## Tuning the density of GaInCd2O5 (P6_3/mmc) through the biaxial strain in the (10-10) plane

For GaInCd2O5 (P6_3/mmc), the goal is a density of 6.34 g/cm³ within 0.01 g/cm³, and MACE-MPA-0 calculations in MACE are used to find the biaxial strain in the (10-10) plane that achieves it. Runs were possible at -0.8, 0, +0.8 and +1.6 % and at no other settings, which limits the question to these points.

The first run, at +1.6 %, gives 6.30 g/cm³.

The value so far was too low. Because stretching a crystal usually lowers its density, the next run used 0 %, which gave 6.39 g/cm³.

The straight line through the two latest points crosses the target at about +0.89 %, and the nearest available setting, +0.8 %, yields 6.34 g/cm³.

The value is therefore acceptable, and the search concludes after three runs in total.